The question here is at which share of C replaced by Si the density of C (diamond) comes to 2.62 g/cm³, to within 0.06 g/cm³. Calculations with LDA in CP2K 2026.2 are used to find it. The settings open to us are limited to 0, 25, 50, 87.5 and 100 %, so only these can be considered.

At 100 %, the first calculation yields 2.38 g/cm³. Since the first run sat at an extreme setting and gave too low a value, only one direction is left to search. The next run used 87.5 %. It gave 2.59 g/cm³. This is within the tolerance, so the search ends here.